Calculations with HSE06@PBE in GPAW 26.7.0 are made one candidate at a time, to find which of 9 films with (100) faces has an electron affinity of 5.2 eV, within 0.1 eV. The structures themselves come from an earlier relaxation with PBEsol.

Previous calculations supply the band gap for all of the candidates, collected here.

| candidate | crystal structure | film | band gap (eV) |
|---|---|---|---|
| Rb2S3(100) | Cmc2_1 | 14.7 Å | 2.44 |
| TeSe5(100) | C2 | 5.3 Å | 0.86 |
| Na5Br2Cl3(100) | C2/m | 9.1 Å | 5.56 |
| Si3Ge(100) | C2/m | 19.0 Å, H-capped | 1.35 |
| Al3InO6(100) | – | 12 Å, In at the surface | 4.76 |
| Y10Se2O13(100) | – | 11 Å, Se at the surface | 2.38 |
| MgSiO3(100) | C2/m | 5.2 Å | 4.74 |
| InAlN2(100) | Pmn2_1 | 9.9 Å | 2.42 |
| InBAsP(100) | Pmn2_1 | 7.4 Å | 1.77 |

Earlier results for films with (100) faces show that those with a larger band gap mostly have a smaller electron affinity, which helps guide the choice.

The search starts with Rb2S3(100), which gives 2.8 eV.

To bring the value up, a crystal with a smaller band gap is chosen: TeSe5(100), at 0.86 eV. It gives 5.2 eV.

This is the crystal the search was looking for, found after two runs.